### The mean nearest-neighbour distance of BiTe (P-3m1) as a function of biaxial strain in the (0001) plane

The question is at which biaxial strain in the (0001) plane the mean nearest-neighbour distance of BiTe (P-3m1) reaches 3.096 Å, within 0.001 Å. Calculations with PBE+D3(BJ) in VASP answer it. Calculations are available only at -1.6, -0.8, 0, +0.8 and +1.6 %, so the answer must be chosen from these settings.

The first run, at 0 %, gives 3.102 Å. Because stretching a crystal usually moves its atoms apart, a value that is too high calls for a move to −0.8 %. That setting gives 3.095 Å. With this result inside the tolerance, the search stops.